Calculations with PBEsol, run in GPAW 26.7.0, are used here to find the biaxial strain in the (111) plane that brings the volume per atom of SrTiO3 (cubic perovskite) to 11.543 Å³ within 0.020 Å³. The calculations can only be run at a fixed set of settings: -3, -2, -1 and 0 %.

At -1 %, the starting point, the result is 11.696 Å³.
It is well established that stretching a crystal usually gives it more volume. Given that the current value is too high, -3 % is the natural next choice, and it yields 11.392 Å³.
The last two points, joined by a straight line, suggest about -2.0 %. Taking the nearest setting, -2 %, the result is 11.542 Å³.
With that, the target of 11.543 Å³ is met within the tolerance after three runs.